Finding the strain along [0001] under uniaxial stress that gives Y2C (R-3m) a target transverse strain

The question is at which strain along [0001] under uniaxial stress the transverse strain of Y2C (R-3m) reaches 0.366 %, within 0.030 %. I approached it with r2SCAN calculations in the unnamed code. The available settings are limited to -3, -1.5, +1.5 and +3 %, so the answer has to be taken from among these.

At +1.5 %, the calculation gives -0.152 %. At this point the result is too low. It is known that a crystal that is stretched in one direction usually shrinks across it, so the search moves to -1.5 %. This gives 0.174 %. Drawing a straight line through the two most recent points puts the target near -3.3 %, so the next run is at -3 %, the closest setting available, and it yields 0.379 %. This lies within the tolerance, so the search ends here.